This entry records a search among 12 crystals of space group R-3m that contain nitrogen for one with a shear modulus of 41.3 GPa, to within 4.0 GPa. Candidates are calculated one after another using MACE-MPA-0+D3(BJ) in MACE 0.3.16.

Earlier calculations provide the formation energy for every candidate, as given in the following table.

| candidate | formation energy (eV/atom) |
|---|---|
| YAl2CNO | -1.6602 |
| Li7Cu2N3 | -0.4237 |
| Y3Sc4N7 | -1.9711 |
| MgGeN2 | -0.5736 |
| Al2AsCNO | -0.7601 |
| Li7Ag2N3 | -0.3368 |
| Sc4AlN5 | -1.9448 |
| TaAgN2 | -0.5161 |
| Y2Sc2AlN5 | -1.7719 |
| ScInN2 | -0.9657 |
| Li7Au2N3 | -0.4184 |
| Zr5SiN8 | -1.3839 |

Previous results for crystals of space group R-3m that contain nitrogen point to an opposing tendency, namely that a higher formation energy mostly accompanies a lower shear modulus. This informs the choice. First, ScInN2 was calculated, giving 108.2 GPa. The result exceeds the target. The next candidate is therefore Li7Au2N3, whose formation energy is higher at -0.4184 eV/atom. Its result was 45.9 GPa. The straight line through the two latest results met the target at a formation energy of about -0.3780 eV/atom, and Li7Ag2N3, at -0.3368 eV/atom, was the nearest candidate left. It gave 39.9 GPa. This identifies the crystal in question, and no further candidates were examined.